We want the band gap of Si2N2O (Cmc2_1) to be 7.13 eV, within 0.03 eV. The question is which biaxial strain in the (010) plane gives this. Calculations with HSE06@PBE in GPAW answer it. The atomic positions and cells had already been relaxed with PBEsol. A calculation is possible at -3.6, -2.4, -1.2 and 0 %, but at no other setting.

At 0 %, the first calculation gives 6.50 eV.

The first run used a setting at one end of the range, and its value is too low. Only settings on one side remain. The next run uses -2.4 %. It gives 6.93 eV.

A straight line through the last two runs reaches the target at about -3.5 %. The nearest setting available is -3.6 %. It gives 7.13 eV.

The target of 7.13 eV is reached within the tolerance. The search ends after three runs.